### Shear strain between [100] and [001] as a control on the mean nearest-neighbour distance of TiAl4Ni (Amm2)

Using r2SCAN+rVV10 in VASP 6.6.1, we searched for the shear strain between [100] and [001] giving a mean nearest-neighbour distance of 2.561 Å for TiAl4Ni (Amm2), to within 0.001 Å. The search was limited to the settings for which runs were possible, namely 0, +1.5, +3 and +4.5 %.

We started at 0 %, which gave 2.576 Å. With the first run at one end of the range and its value too high, the remaining settings all lay on one side. We ran +3 % next and obtained 2.561 Å. This met the target of 2.561 Å within the tolerance after two runs in total.